This section determines the biaxial strain in the (110) plane that gives Hf2SiSnO8 (I-4m2) a band gap of 4.54 eV, within 0.02 eV, from LAK calculations in VASP. A preceding relaxation with r2SCAN provides the crystal structures used here. The available settings are limited to -4.5, -3, -1.5 and 0 %.

Our starting point is 0 %, with a result of 4.41 eV.

The result at the extreme setting lies below the target, which leaves settings on a single side. Of these, -1.5 % is the next to run, and it returns 4.55 eV. This satisfies the tolerance, and the search concludes.